A screen of crystals of space group Imm2 by minimum optical phonon frequency

The question here is which of 14 crystals of space group Imm2 reaches a minimum optical phonon frequency of 86.28 cm⁻¹, give or take 4.00 cm⁻¹. We calculated the minimum optical phonon frequency one candidate at a time, using r2SCAN in GPAW.

We start from the volumes per atom of the candidates, which were calculated before:

```
candidate   volume per atom (Å³)
TaNbAs2                   17.492
AlGa2As3                  22.917
ZnCd2Te3                  32.596
SiGe2                     21.902
GaIn2Sb3                  32.715
AlGa2SbAs2                24.870
GaIn2As3                  26.427
SiSn                      28.570
B3As2P                    12.986
Si2Ge3Sn                  23.551
SiGe5                     22.388
GaIn2Sb2As                30.535
AlIn2Sb3                  33.004
AlIn2As3                  26.404
```

To pick candidates, we used a trend from earlier results for crystals of space group Imm2. There, a larger volume per atom mostly comes with a lower minimum optical phonon frequency.

The first candidate is Si2Ge3Sn, and its minimum optical phonon frequency comes out as 72.81 cm⁻¹. This is too low, so next we tried a crystal with a smaller volume per atom: SiGe2, whose volume per atom is 21.902 Å³. It gives 93.34 cm⁻¹. From a straight line through the last two results, the target lies at a volume per atom of about 22.469 Å³. The nearest candidate left is SiGe5, with 22.388 Å³, giving 85.45 cm⁻¹. This matches 86.28 cm⁻¹ within the tolerance, so the search is over.